The lattice parameter c of GaSe (R3m) should come to 23.8238 Å, within 0.2000 Å. The pressure that achieves this is sought with r2SCAN+rVV10 in VASP. Runs are possible only at 0, 1.5, 3 and 4.5 GPa.

A first calculation at 0 GPa returns 24.1427 Å. So far the result is too high, and pressure usually shortens the lattice parameters. That points to 3 GPa, which gives 22.9941 Å. By a linear estimate, the target lies near 0.8 GPa. The next run uses the nearest setting, 1.5 GPa, and returns 23.3876 Å. The search ends without a match. Between the neighbouring settings 0 GPa and 1.5 GPa the target of 23.8238 Å is crossed, yet both results miss the tolerance. 0 GPa comes closest, at 24.1427 Å. Linear interpolation puts the target near 0.6 GPa.